Search over the biaxial strain in the (110) plane for a desired Fermi velocity of ZrTiN2 (P4/mmm)

For ZrTiN2 (P4/mmm), the aim is a Fermi velocity of 7.590 ×10⁵ m/s within 0.020 ×10⁵ m/s. The biaxial strain in the (110) plane is varied, and each setting is calculated with PBE in Quantum ESPRESSO. Structural relaxation had been done separately, with PBEsol, prior to the calculations reported here. The calculations are restricted to the following settings: -1, -0.5, 0, +0.5 and +1 %.

A first calculation at 0 % gives a value of 7.448 ×10⁵ m/s. That result is too low. To see which direction raises it, a second run is made at -0.5 %, giving 7.529 ×10⁵ m/s. Based on a linear estimate through the last two runs, the target should lie at about -0.88 %. At -1 %, the nearest available setting, the result is 7.600 ×10⁵ m/s. This is within the tolerance, and the search ends with three runs in total.